**Band gap among crystals of space group P-43m**

Using PBE in FLEUR MaX-R8.1, we calculate the band gap of 11 crystals of space group P-43m one by one until we find a band gap of 1.800 eV within 0.100 eV. Keep in mind that the geometries come from a PBEsol relaxation carried out beforehand.

For each candidate we already have the mean atomic mass, which is shown here.

```
candidate  mean atomic mass (u)
Al3GaSb4                  79.71
Al3InSb4                  85.35
Si5Sn3                    62.07
Zn4SeS3                   54.58
Na3LiCl4                  27.21
Hg4SeS3                  122.19
Mg3As2P4                  38.52
Cu4Br3Cl                  66.17
Si3SnC4                   31.38
Li4SO                     12.64
GaAl3N4                   25.84
```

Previous results for crystals of space group P-43m indicate that the band gap is mostly smaller when the mean atomic mass is higher. That helps us choose among the candidates.

The first candidate is GaAl3N4, and its band gap comes out as 3.435 eV.

That is too high, so the next candidate has a higher mean atomic mass: Si5Sn3, with 62.07 u. It gives 0.475 eV.

The linear estimate through the last two points is a mean atomic mass of about 45.85 u. We calculate Mg3As2P4, whose mean atomic mass of 38.52 u is closest, and get 0.000 eV.

The value for Mg3As2P4 departs from the target, contrary to the guide. The mean atomic mass is evidently not the only thing that matters, so we keep searching. As the value falls short of the target, the next candidate is chosen with a lower mean atomic mass. This is Na3LiCl4 (27.21 u), which yields 5.053 eV.

A linear estimate from the last two points suggests a mean atomic mass near 34.49 u. The closest remaining candidate is Si3SnC4, at 31.38 u, which gives 1.758 eV.

So this is the crystal we were looking for.